Selecting from point defects in crystals that contain platinum by change in volume per atom

Search over 15 point defects in crystals that contain platinum for a change in volume per atom of 1.11 %, within 0.20 %. One r2SCAN+D3(BJ) calculation per candidate, run in VASP.

The candidates and their distances to the site's neighbours, as found in earlier calculations, are as follows.

```
candidate    crystal structure                      defect  mean distance to neighbours (Å)
PtSe2                CdI2 type  Sb-doped, cell of 27 atoms                             2.68
Pt2TeSe3                  P3m1                      3.7% I                             2.73
PtSnSe3S                    Pm                      25% Al                             2.53
ZrPtTeSe3                 P3m1   S-doped, cell of 24 atoms                             2.40
PtTeS                    P-3m1  Sb-doped, cell of 24 atoms                             2.66
PtTeSe                    C2/m                      25% In                             2.73
PtTe2                CdI2 type   I-doped, cell of 27 atoms                             2.85
PtTe                      R-3m  Bi-doped, cell of 28 atoms                             2.70
ZrPt2Se6                 P-3m1   I-doped, cell of 36 atoms                             2.74
Pt4Te3Se3S2               P3m1                      25% Cl                             2.68
Pt2SnSe6                 P-3m1  Sb-doped, cell of 36 atoms                             2.63
Hf2PtS6                  P-3m1   I-doped, cell of 36 atoms                             2.92
Pt3Te2Se2S2               P3m1   N-doped, cell of 36 atoms                             2.22
Pt3Se4S2                  P3m1  Sb-doped, cell of 36 atoms                             2.64
Pt3TeSe4S                   Cm  Bi-doped, cell of 27 atoms                             2.75
```

Among point defects in crystals that contain platinum, a larger distance to the site's neighbours has mostly gone with a larger change in volume per atom in earlier results. The search uses this to pick candidates. First candidate: PtSnSe3S with 25% Al, change in volume per atom −4.07 %. The result is too low. Moving to a larger distance to the site's neighbours, I-doped Hf2PtS6 at 2.92 Å gives 2.14 %. From the last two results on a straight line, the target lies at about 2.86 Å in distance to the site's neighbours. The run on I-doped PtTe2 (2.85 Å) gives 1.38 %. Drawing a straight line through the last two results gives about 2.83 Å for the distance to the site's neighbours. Of those left, Bi-doped Pt3TeSe4S (2.75 Å) is nearest: 1.06 %. This crystal matches the target within the tolerance, which ends the search after four runs.